**Finding the pressure that gives GaSb (I-4m2) the wanted Fermi velocity**

The goal is a Fermi velocity of 12.989 ×10⁵ m/s for GaSb (I-4m2), with a tolerance of 0.010 ×10⁵ m/s, and the setting we vary is the pressure. Each run is an r2SCAN calculation in VASP 6.6.1. The set of possible runs is limited to 0, 0.5, 1 and 1.5 GPa.

Starting at 0.5 GPa, the result is 12.914 ×10⁵ m/s. We're below the target, and from one run we can't see which way to go. The next run, at 0 GPa, gives 12.831 ×10⁵ m/s. Using a straight line through the two latest runs, we'd expect the target at about 0.95 GPa. We run the nearest setting, 1 GPa, and get 12.989 ×10⁵ m/s. So the result falls within the tolerance, and the search is finished after three runs.